### Search over biaxial strain in the (0001) plane for a target minimum direct gap of ZnBeTeSe (P3m1)

Calculations with PBE in VASP were used to find the biaxial strain in the (0001) plane giving ZnBeTeSe (P3m1) a minimum direct gap of 1.259 eV, within 0.007 eV. No runs were possible between or beyond the listed settings, which were -1.5, -0.75, 0, +0.75 and +1.5 %.

The first run, at 0 %, gave 1.300 eV. Too high so far. One run alone could not show the direction, and a second was made at -1.5 %, with 1.356 eV. From the last two runs, a linear estimate pointed to about +1.10 %. At +0.75 %, the nearest setting available, the result was 1.261 eV. This was close enough to 1.259 eV, and the search was closed after three runs.